# Finding the strain along [001] under uniaxial stress at which TiVCN (P4/mmm) reaches a target uniaxial stress

Question: at which strain along [001] under uniaxial stress does the uniaxial stress of TiVCN (P4/mmm) reach −14.12 GPa, within 1.00 GPa? Calculations with PBEsol in GPAW answer it. Runs are possible only at -2, -1, +1 and +2 %.

A run at −1 % opens the search with −6.46 GPa. With the value too high, the search turns to −2 %, because more stretching needs more tensile stress. The run gives −13.74 GPa. The value falls within the tolerance. No further run is needed.